# The maximum zone-centre phonon frequency without LO shift of crystals that contain germanium and the choice of a suitable crystal

Among 11 crystals that contain germanium, one is sought whose maximum zone-centre phonon frequency without LO shift equals 452 cm⁻¹ within 20 cm⁻¹. The candidates are calculated one after the other with PBE in VASP.

The mean atomic mass is known for every candidate and is given in the following table.

\begin{tabular}{lrr}
\hline
candidate & structure & mean atomic mass (u) \\
\hline
Ga2Ge2O7 & C2/c & 36 \\
Ru4SiGe3 & R3 & 81 \\
SiGe & Ama2 & 50 \\
Au2Ge2Te5 & P-3m1 & 131 \\
WMoSi2Ge2 & P4mm & 80 \\
MoSiGe & I4mm & 66 \\
Ru2SiGe & Heusler & 76 \\
Si3Ge5 & P3m1 & 56 \\
BaGeF6 & R-3m & 40 \\
GeSnO4 & Cmmm & 43 \\
GeS2 & Pa-3 & 46 \\
\hline
\end{tabular}

The choice is guided by earlier results for crystals that contain germanium: where the mean atomic mass is higher, the maximum zone-centre phonon frequency without LO shift mostly takes a smaller value.

For WMoSi2Ge2, the first candidate, the calculation gives 363 cm⁻¹.

To raise the result, the search moves to a lower mean atomic mass: MoSiGe, with 66 u, gives 349 cm⁻¹.

The value for MoSiGe departs from the target, contrary to expectation from the mean atomic mass. Other factors evidently play a part. The search proceeds. Since the value is too low, a candidate with a lower mean atomic mass is chosen, namely SiGe (50 u). The calculation gives 457 cm⁻¹.

The result matches the target of 452 cm⁻¹ within the tolerance, so this crystal is the one looked for, found after three runs.